## Tuning the mean nearest-neighbour distance of Zr4CoAu (I422) by shear strain between [100] and [001]

Goal: find the shear strain between [100] and [001] that brings the mean nearest-neighbour distance of Zr4CoAu (I422) to 2.794 Å within 0.001 Å, using EAM calculations in LAMMPS. For this check, calculations are possible at 0, +1.2, +2.4 and +3.6 % only, and I cannot add intermediate settings.

My first setting was 0 %, which gives 2.811 Å. The first run was at the end of the setting range, and its value was too high. With only one direction left, I moved to +2.4 %, which gave 2.794 Å. The result is within tolerance of the target, so no further runs are needed. Total: two runs.